The target is a density of 4.381 g/cm³ for Zn3SeS2 (P6_3mc), within 0.020 g/cm³, and the setting to find is the pressure. The runs used SevenNet-l3i5 in SevenNet 0.13.0. We can only run the calculations at 0, 2, 4, 6 and 8 GPa.

Run one, at 4 GPa: 4.634 g/cm³. The value so far is too high. Since pressure raises the density, the next run was 0 GPa, which gave 4.385 g/cm³. This lies within the tolerance of the target, which ends the search.